For CsHSO4 (P2_1/c), the share of S replaced by Se is sought at which the lattice parameter c comes to 11.3121 Å, with a tolerance of 0.0100 Å. The runs are PBEsol calculations performed in VASP 6.6.1. Calculations can be carried out only at 0, 25, 50, 75 and 100 %.

Starting at 50 %, the calculation returns 11.1815 Å. As the result is too low and its dependence on the setting is not yet known, a second run follows at 0 %, which yields 11.0199 Å. The straight line through the two most recent results meets the target at roughly 90 %. At 100 %, the nearest setting that can be used, the calculation gives 11.3072 Å. The result is within the tolerance, so the search is complete after three runs.